### Tuning the mean nearest-neighbour distance of MgSnPb4S6 (P2/m) by varying the share of S replaced by Se

In this example, the share of S replaced by Se is sought at which the mean nearest-neighbour distance of MgSnPb4S6 (P2/m) reaches 2.9259 Å, within 0.0060 Å. The question is answered by calculations with PET-OMAD-S in UPET 0.3.1. Calculations can be run only at the following settings: 0, 33.3, 66.7 and 100 %.

At 33.3 %, the first run gives 2.8301 Å. This value is too low. From a single run it cannot be told in which direction to go, so a second run is made at 0 %. It gives 2.8113 Å. The last step was in the wrong direction. For this reason the next calculation is made at 100 %, on the other side, and 2.9296 Å is found. The target is therefore met within the tolerance, and the search ends here after three runs. By interpolation between the runs, a value of exactly 2.9259 Å is expected at about 97.5 %.